## Finding the biaxial strain in the (0001) plane that gives TiMoGe2 (P-6m2) the wanted volume per atom

Goal: find the biaxial strain in the (0001) plane at which TiMoGe2 (P-6m2) has a volume per atom of 16.245 Å³, give or take 0.020 Å³. Method: SevenNet-l3i5 in SevenNet 0.13.0. The runs are limited to the following settings: 0, +0.8, +1.6 and +2.4 %.

Starting point +1.6 %, result 16.499 Å³.

The value so far is too high. Since stretching a crystal usually gives it more volume, the next run goes to 0 %, which gives 16.256 Å³.

Good enough. The search ends here, after two runs in total.